Target: a minimum direct gap of 1.08 eV, within 0.03 eV, from a pool of 14 crystals that contain molybdenum. Each run covers one candidate, using rVV10 in the unnamed code.

For each candidate, the mean nearest-neighbour distance from earlier calculations is as follows.

```
candidate        mean nearest-neighbour distance (Å)
WMoTe4 (Cm)                                   2.7658
W3MoS8 (P-6m2)                                2.4389
MoSe2 (P-6m2)                                 2.5688
WMoTe3S (P3m1)                                2.6640
WMoSeS3 (P3m1)                                2.4615
W2Mo2TeSe7 (Cm)                               2.5846
WMo3Te8 (Pmm2)                                2.7655
Mo2Te3S (Cm)                                  2.6012
W2MoO6 (P3m1)                                 2.0626
Mo4Te7Se (P3m1)                               2.7350
W3MoTeSe7 (Cm)                                2.5865
MoS2 (R3m)                                    2.4354
W2MoS6 (P3m1)                                 2.4386
WMoTe4 (Pmma)                                 2.7660
```

The choice is guided by earlier results for crystals that contain molybdenum: where the mean nearest-neighbour distance is larger, the minimum direct gap is mostly smaller.

First up is W2MoS6: 1.41 eV.

Above target, so we choose a larger mean nearest-neighbour distance. WMoTe3S (2.6640 Å) gives 0.66 eV.

A straight line through the last two results puts the target at a mean nearest-neighbour distance of about 2.5378 Å. Of the candidates left, MoSe2 comes nearest with 2.5688 Å, and it gives 1.32 eV.

The linear estimate from the last two results is a mean nearest-neighbour distance of about 2.6034 Å. Mo2Te3S, with 2.6012 Å, is nearest among those left and gives 0.90 eV.

Too low. Moving to a smaller mean nearest-neighbour distance, we try W2Mo2TeSe7 (2.5846 Å) and get 1.09 eV.

That matches the target of 1.08 eV, and the search among crystals stops here.